Our question: which of 15 crystals that contain zinc has a mean nearest-neighbour distance of 3.0823 Å, within 0.0400 Å? We calculate the mean nearest-neighbour distance for one candidate at a time, with rVV10 in VASP.

The table below lists the mean atomic mass of each candidate. These values are already known.

```
candidate  structure  mean atomic mass (u)
ZnSnSeS       Pmc2_1                 73.78
ZnS             P3m1                 48.72
ZnO           P4/nmm                 40.69
Zn2SeS         P-4m2                 60.45
ZnS              R3m                 48.72
YZn        CsCl type                 77.14
ZnH6C2        P2_1/c                 10.61
ZnCoSe2        P-4m2                 70.56
Zn3CdO4         R-3m                 46.57
ZnPbTe2         P3m1                131.94
K2ZnCdAs2      P-6m2                 67.64
ZnPb2Cl6      I4/mmm                 76.94
ZnPbO2          P4mm                 76.14
ZnSiSe3          R-3                 66.08
ZnCoS2         P-4m2                 47.11
```

Among crystals that contain zinc, a higher mean atomic mass mostly goes with a larger mean nearest-neighbour distance. This guides our choice.

The first candidate is ZnSiSe3. Its mean nearest-neighbour distance comes out at 2.4441 Å. With the result below the target, the search moved to YZn, whose mean atomic mass is higher at 77.14 u, and obtained 3.1042 Å. This crystal meets the target, 3.0823 Å, and we stop after two runs.